# Finding the biaxial strain in the (0001) plane that gives ZnCdTe2 (R3m) a chosen volume per atom

At which biaxial strain in the (0001) plane does the volume per atom of ZnCdTe2 (R3m) reach 30.38 Å³, within 0.05 Å³? Calculations with AM05 in Quantum ESPRESSO answer this. Calculations are available only at the following settings: -2.25, -1.5, -0.75 and 0 %.

The search begins at 0 %, where the result is 31.34 Å³. The value so far is too high. Since stretching a crystal usually gives it more volume, the next setting should lie on the side this indicates, so we try −1.5 %. It gives 30.71 Å³. If we draw a straight line through the last two results, it meets the target near −2.29 %. We run at −2.25 %, the closest setting available, and obtain 30.40 Å³. This is within the tolerance of the target, so the search ends here.